### Static permittivity of LiNbO2 (P6_3/mmc) as a function of biaxial strain in the (11-20) plane

At which biaxial strain in the (11-20) plane does the static permittivity of LiNbO2 (P6_3/mmc) come to 13.62, within a tolerance of 0.10? This is established through calculations with PBEsol using VASP. Only the settings -2, -1, 0, +1 and +2 % are accessible to calculation.

A first calculation is carried out at +1 % and returns 15.18. As the value is too high and the direction of change is not yet known, a second run at +2 % is performed, with a result of 16.23. The last step went in the wrong direction. The next run is therefore made at 0 %, on the other side, and gives 14.49. According to a linear estimate from the last two runs, the target lies at about -1.0 %. The calculation is carried out at -1 %, the nearest available setting, and produces 14.02. Drawing a straight line through the two most recent runs gives an estimate of about -1.9 %. Of the available settings, -2 % lies nearest, and the run there gives 13.67. The result is therefore close enough to the target of 13.62, and the search ends after five runs.

The complete set of runs is given in the table below, in chronological order.

```
strain (%)  static relative permittivity
1                                  15.18
2                                  16.23
0                                  14.49
-1                                 14.02
-2                                 13.67
```